Here are 10 zinc vacancies. We want one whose defect formation energy comes to 5.0 eV, within 0.1 eV. Candidates are calculated one after another with r2SCAN in VASP 6.6.1.

For each candidate, the outward shift of the neighbours comes from earlier calculations. They are listed below.

| candidate | crystal structure | defect | mean outward shift of neighbours (Å) |
|---|---|---|---|
| ZnCdO2 | P3m1 | Zn vacancy (site 1 of 2), cell of 31 atoms | 0.205 |
| Zn4GeSnO8 | F-43m | Zn vacancy, cell of 27 atoms | 0.120 |
| CaZn2P2 | P-3m1 | Zn vacancy, cell of 29 atoms | 0.023 |
| ZnGeP2 | P-4m2 | Zn vacancy, cell of 31 atoms | -0.191 |
| Zn4TeSe3 | P-43m | Zn vacancy, cell of 31 atoms | -0.113 |
| MgZn5O6 | P3m1 | Zn vacancy (site 5 of 5), cell of 35 atoms | 0.290 |
| Zn2BeS3 | P3m1 | Zn vacancy (site 1 of 2), cell of 23 atoms | -0.084 |
| ZnGa2O4 | spinel | Zn vacancy, cell of 27 atoms | 0.113 |
| LiZn3 | P6_3/mmc | Zn vacancy, cell of 23 atoms | -0.013 |
| ZnSiO3 | R32 | Zn vacancy, cell of 39 atoms | 0.072 |

For zinc vacancies, the outward shift of the neighbours and the defect formation energy tend to rise together. Earlier results show that a larger outward shift of the neighbours mostly means a higher defect formation energy. The search follows that hint.

We start with the Zn vacancy in ZnGa2O4. The calculation gives 6.9 eV.

This is above the target. A candidate with a smaller outward shift of the neighbours should help, and the Zn vacancy in LiZn3 has one, at -0.013 Å. Its result is 1.0 eV.

A straight line through the last two results puts the target at an outward shift of the neighbours of about 0.072 Å. Of the candidates left, the Zn vacancy in ZnSiO3 comes nearest, at 0.072 Å. It gives 5.0 eV.

It lies within the tolerance, so this is the crystal that was sought. The search took three runs.